# Which of the crystals that contain carbon has the wanted minimum direct gap?

The question is which of 11 crystals that contain carbon has a minimum direct gap of 2.90 eV, within 0.10 eV. It is answered by calculating the minimum direct gap of the candidates one by one, with rev-vdW-DF2 in Quantum ESPRESSO.

The volume per atom of each candidate is known from earlier calculations and is listed in the following table.

```
candidate      structure  volume per atom (Å³)
CO2                 Pnma                  14.6
SiC             P6_3/mmc                  14.5
SnC                P-6m2                  18.9
H6C6Br3N          P2_1/m                  13.8
TiPbSeC              R3m                  24.6
GeSnC2             P-6m2                  17.5
SiC          zinc blende                  10.5
HC                 P-3m1                   6.4
MgC2              rutile                  12.8
Se2C                Cmce                  28.2
BaPb2C2O6F2         R-3m                  14.0
```

For crystals that contain carbon, the volume per atom and the minimum direct gap have mostly moved in opposite directions in earlier results: a larger volume per atom went with a smaller minimum direct gap. The next candidate is chosen on this basis.

1. The calculation is first made for HC, giving 3.53 eV.
2. The value is too high. The next candidate is therefore MgC2, whose volume per atom of 12.8 Å³ is larger, and 2.89 eV is found for it.

With this crystal the target is reached, so no further candidates need to be calculated.